The target was a defect formation energy of 0.642 eV, within 0.100 eV. The candidates were 10 indium vacancies. I calculated one at a time, with MACE-MPA-0 in MACE.

Here is the outward shift of the neighbours of each candidate from earlier calculations.

| candidate | crystal structure | defect | mean outward shift of neighbours (Å) |
|---|---|---|---|
| InBAsP | P3m1 | In vacancy, cell of 35 atoms | −0.406 |
| InCuO2 | R-3m | In vacancy, cell of 27 atoms | 0.268 |
| InAg3 | Cu3Au type | In vacancy, cell of 31 atoms | −0.054 |
| ScInN2 | Pmm2 | In vacancy (site 3 of 3), cell of 23 atoms | 0.135 |
| GaInSbAs | Pm | In vacancy (site 3 of 3), cell of 23 atoms | −0.309 |
| In5As4P | R3m | In vacancy (site 1 of 5), cell of 29 atoms | −0.311 |
| AlGa2In3As6 | P3m1 | In vacancy (site 3 of 3), cell of 35 atoms | −0.398 |
| AlIn5Sb6 | Pmm2 | In vacancy (site 2 of 3), cell of 23 atoms | −0.371 |
| InPS4 | I-4 | In vacancy, cell of 29 atoms | 0.433 |
| ScInPt | P-62m | In vacancy, cell of 26 atoms | −0.215 |

Earlier results for indium vacancies show that those with a larger outward shift of the neighbours mostly have a higher defect formation energy. I used that to pick the next candidate.

The first run was for the In vacancy in In5As4P. It gave a defect formation energy of 2.322 eV. Too high. Next was the In vacancy in InBAsP, with a smaller outward shift of the neighbours of −0.406 Å. The result was 0.633 eV. That matches 0.642 eV within the tolerance. This is the one. It took two runs.